One candidate at a time, the substitution energy of 9 aluminium-doped crystals is calculated with PBEsol in the unnamed plane-wave code until one comes to 0.666 eV, within 0.100 eV.

From earlier calculations, the change in volume per atom values are as follows.

| candidate | crystal structure | defect | change in volume (%) |
|---|---|---|---|
| CePd2Si2 | I4/mmm | Al-doped, −1.6% biaxial strain in the (001) plane, cell of 25 atoms | 0.68 |
| CoCuSi2 | Pmc2_1 | Al-doped, cell of 32 atoms | 2.54 |
| Ni4SiGe | Pmn2_1 | Al-doped, cell of 24 atoms | 0.49 |
| Ba5Ga5Sn | P-6m2 | Al-doped, cell of 44 atoms | -0.02 |
| Ni3IrSi3Ge | Pm | Al-doped, cell of 32 atoms | 0.34 |
| Ti5Si3 | P6_3/mcm | Al-doped, cell of 48 atoms | 0.55 |
| MoSi2 | I4/mmm | Al-doped, cell of 27 atoms | 0.61 |
| Cd2HgS3 | Imm2 | Al-doped, −0.75% biaxial strain in the (001) plane, cell of 30 atoms | -0.52 |
| CdCN2 | R-3m | Al-doped, cell of 32 atoms | -3.01 |

The choice follows a trend seen in earlier results for aluminium-doped crystals: where the change in volume per atom is larger, the substitution energy is mostly higher.

For Al-doped MoSi2, the first candidate, the substitution energy comes out as 0.376 eV. Too low. The next choice is Al-doped CePd2Si2, whose change in volume per atom is larger at 0.68 %. It yields 0.673 eV. This is the crystal sought, and the search ends.